The question here is which of the 12 crystals of space group P3m1 that contain selenium comes to a band gap of 1.16 eV, to within 0.06 eV. Calculations are done one candidate at a time, with PBE+D3(BJ) in GPAW. All structures were relaxed with PBEsol in an earlier step, and were not relaxed again for these calculations.

For reference, the mean atomic mass of every candidate is given below.

| candidate | mean atomic mass (u) |
|---|---|
| GaAgTeSe | 96.0 |
| MgCdSe2 | 73.7 |
| Be2Cd2TeSe3 | 75.9 |
| Mg2Cd2TeSe3 | 79.7 |
| AuBiSe2 | 141.0 |
| InAgSe2 | 95.2 |
| Mg6Cd2Se3S5 | 48.0 |
| Zn4Hg2Te3Se3 | 106.9 |
| Zn2CdSe2S | 72.2 |
| Zn3CdTe3Se | 96.3 |
| ZnHgSe2 | 106.0 |
| MgZn2CdSe4 | 72.9 |

Earlier results for crystals of space group P3m1 that contain selenium show that those with a higher mean atomic mass mostly have a smaller band gap, and this guided the choice of candidates.

1. Starting with MgCdSe2, the calculated band gap is 1.39 eV.
2. Too high. Moving to a higher mean atomic mass, the search takes Mg2Cd2TeSe3, at 79.7 u, which returns 1.00 eV.
3. Taking the last two results as points on a straight line places the target at a mean atomic mass near 77.2 u. With 75.9 u, Be2Cd2TeSe3 is the nearest remaining candidate. It gives 1.19 eV.

This crystal meets the target within the tolerance, and the search finished after three runs.